The goal is a formation energy of -0.35 eV/atom, within 0.02 eV/atom. We test 11 crystals that contain cobalt one by one, using LDA in SIESTA 5.4.2.

The mean nearest-neighbour distance of the candidates, from earlier calculations, is listed below.

| candidate | mean nearest-neighbour distance (Å) |
|---|---|
| LiCo2Si (Heusler) | 2.319 |
| Al2CoIr (Heusler) | 2.507 |
| Al3Co2 (P-3m1) | 2.380 |
| TiTaAl5Co (P4/mmm) | 2.639 |
| Al2CoCu (Cmme) | 2.454 |
| Al4CoCu (C2/m) | 2.525 |
| FeCo2Ni (P2/m) | 2.430 |
| CoTe2 (CdI2 type) | 2.523 |
| TiTa2Co9 (R3m) | 2.427 |
| CoPtRu2Si4 (Pm) | 2.348 |
| Co2PtIrSi4 (Pm) | 2.280 |

This trend holds for crystals that contain cobalt in earlier results: a larger mean nearest-neighbour distance mostly means a higher formation energy. It guides the next choice.

The search begins with LiCo2Si, which gives -0.53 eV/atom. Since this is too low, a crystal with a larger mean nearest-neighbour distance is taken next: TiTa2Co9, with a mean nearest-neighbour distance of 2.427 Å, which gives -0.35 eV/atom. It meets the target within the tolerance. The search ends after two runs.